At which biaxial strain in the (0001) plane would the minimum optical phonon frequency of NiS (NiAs type) come to 110.2 cm⁻¹, within 3.0 cm⁻¹? We answered this with PET-OMat-S runs in UPET. The search was limited to the settings for which runs were possible, namely -2.4, -1.2, 0, +1.2 and +2.4 %.

The first run, at 0 %, gave 100.0 cm⁻¹. The value was below the target, and the direction was not yet known, so we tried −2.4 % next. This gave 124.4 cm⁻¹. From a straight line through the last two points, the target lay at about −1.0 %. The run at −1.2 %, the nearest setting, gave 111.4 cm⁻¹. That result lay close enough to the target of 110.2 cm⁻¹, so no further runs were made.